Which of the films with (11-20) faces has the wanted ionisation energy

Task: pick out, from 8 films with (11-20) faces, one with an ionisation energy of 4.00 eV (within 0.03 eV). The ionisation energy comes from rSCAN runs in GPAW 26.7.0, one crystal per run. Before these calculations, each crystal structure had been relaxed with r2SCAN. We start from known values. Earlier calculations give the band gap listed here for each candidate.

| candidate | crystal structure | film | band gap (eV) |
|---|---|---|---|
| SrGaSiH(11-20) | P3m1 | 4.2 Å | 0.798 |
| Al2PN(11-20) | P3m1 | 8.6 Å | 1.526 |
| AlAs(11-20) | wurtzite | 18.0 Å | 1.860 |
| Si2GeSn(11-20) | P3m1 | 4.1 Å, H-capped | 2.768 |
| ZnHgTeSe(11-20) | R3m | 6.5 Å | 1.328 |
| In2AsP(11-20) | R3m | 8.4 Å | 1.343 |
| NaBiF4(11-20) | R-3m | 6.0 Å | 4.154 |
| GaAlP2(11-20) | P3m1 | 5.8 Å | 1.468 |

In films with (11-20) faces, band gap and ionisation energy mostly move together. Those with a larger band gap tend to have a higher ionisation energy. We choose with this in mind.

Start with In2AsP(11-20). The calculated ionisation energy is 5.36 eV.

Too high. The next candidate should have a smaller band gap. We take SrGaSiH(11-20) (0.798 eV), which gives 3.98 eV.

That is the crystal we wanted. It took two runs.